Finding the biaxial strain in the (11-20) plane at which Mg2SeS (R-3m) reaches a target volume per atom

We want the biaxial strain in the (11-20) plane at which Mg2SeS (R-3m) has a volume per atom of 19.10 Å³. A tolerance of 0.06 Å³ is allowed. The runs use PBEsol+D3(BJ) in SIESTA. Only -2.4, -1.2, 0, +1.2 and +2.4 % can be used as settings.

Starting at 0 % gives 18.42 Å³. We try +1.2 % next, because the value is too low and stretching a crystal usually gives it more volume. The run gives 18.75 Å³. A straight line through the last two runs reaches the target at about +2.5 %. The nearest available setting is +2.4 %. It gives 19.09 Å³. This meets the target of 19.10 Å³. The search took three runs.